The question is at which biaxial strain in the (001) plane the volume per atom of IrWO5 (Amm2) reaches 13.571 Å³, within 0.030 Å³. This can be answered with calculations using PBE in VASP 6.6.1. Runs can be set up at -0.8, 0, +0.8 and +1.6 %, but not at any setting other than these.

A first run at 0 % comes out at 13.414 Å³. Here it helps to recall that stretching a crystal usually gives it more volume. The value is currently too low, so the next run uses +1.6 % and gives 13.767 Å³. The linear estimate from the last two runs is about +0.71 %. The nearest setting I can use is +0.8 %, and it gives 13.589 Å³. This result is close enough to 13.571 Å³, and the search ends after three runs.